Here we have 12 crystals of space group P-43m, and we want the one whose volume per atom is 17.894 Å³, give or take 0.700 Å³. The volume per atom of each candidate gets calculated with rSCAN in GPAW, one after the other. Already known for each candidate is its mean atomic mass, shown below.

```
candidate  mean atomic mass (u)
Si3C5                        18
Ga3InSb4                    101
Cd4H5F3                      43
Si4Ge3C                      43
Si3Ge5                       56
Si7C                         26
Li7AgO4                      18
Be4TeS3                      32
TaCu3S4                      62
Ga4As3P                      67
Zn4Se3S                      66
NbCu3Te4                     99
```

Going by earlier results for crystals of space group P-43m, those whose mean atomic mass is higher mostly have a volume per atom that is larger. That steers the next pick.

Our first calculation is for Si3C5, which comes to 9.160 Å³. This undershoots. The search turns to Si3Ge5, whose mean atomic mass is higher at 56 u. The result is 21.744 Å³. The result exceeds the target, and the search turns to a lower mean atomic mass. The choice is Si4Ge3C, at 43 u, which yields 18.090 Å³. Here we have it: this crystal is the one we wanted.